Finding the thickness of a hydrogen-capped film with (010) faces that gives Si3Sn (Fmm2) a chosen ionisation energy

Which thickness of a hydrogen-capped film with (010) faces gives Si3Sn (Fmm2) an ionisation energy of 4.46 eV within 0.03 eV? Runs with r2SCAN in GPAW 26.7.0 answer this. The available settings are limited to 4.8, 9.6, 14.5 and 19.3 Å.

Starting at 9.6 Å, the result is 4.63 eV. Too high. One run does not show which way to go, so a second run at 19.3 Å: 4.40 eV.

The runs at 9.6 Å and 19.3 Å bracket the target. Next, 14.5 Å between them, giving 4.48 eV. With 4.48 eV at 14.5 Å, the target of 4.46 eV is met after three runs.

Runs in chronological order:

| thickness (Å) | ionisation energy (eV) |
|---|---|
| 9.6 | 4.63 |
| 19.3 | 4.40 |
| 14.5 | 4.48 |